A density of states near the Fermi level of 0.80 states/eV per atom, to within 0.02 states/eV per atom, is the aim of a search among 15 crystals of space group Fmm2 that contain boron. Candidates are calculated one at a time with PBE in VASP 6.6.1.

For each candidate, the volume per atom from earlier calculations is shown in the table.

| candidate | volume per atom (Å³) |
|---|---|
| FePd3B2 | 11.4 |
| FeCo3B2 | 8.8 |
| FePt3B2 | 11.8 |
| FeNi3B2 | 8.9 |
| Fe2NiPdB2 | 9.8 |
| Fe2NiPtB2 | 10.0 |
| FeCoNi2B2 | 8.8 |
| MnFe2NiB2 | 9.0 |
| MnCoNi2B2 | 8.9 |
| CoNi2PtB2 | 9.7 |
| Fe3CoB2 | 8.9 |
| Mn3CoB2 | 8.8 |
| Fe2CoNiB2 | 8.9 |
| Fe2NiRuB2 | 9.6 |
| Co3NiB2 | 8.7 |

It is known from earlier results for crystals of space group Fmm2 that contain boron that the density of states near the Fermi level is mostly lower when the volume per atom is larger. The search is directed accordingly.

As the first candidate, Co3NiB2 is calculated, and its density of states near the Fermi level comes out as 1.20 states/eV per atom.

This is too high, so a crystal with a larger volume per atom is taken next: FePt3B2, with 11.8 Å³. It gives 0.71 states/eV per atom.

A volume per atom of about 11.2 Å³ is estimated for the target by a straight line through the last two points. FePd3B2, with 11.4 Å³, comes nearest and yields 0.67 states/eV per atom.

Contrary to the rule of thumb, FePd3B2 gives a value further from the target, which shows that the volume per atom is not the only factor. The search goes on. As the value is too low, Fe2NiPtB2 is calculated next, its volume per atom being smaller at 10.0 Å³. The result is 0.71 states/eV per atom.

The value lies below the target. The next candidate, Fe2NiRuB2, has a smaller volume per atom (9.6 Å³) and yields 0.80 states/eV per atom.

The target is met by this crystal, so no further candidates are examined.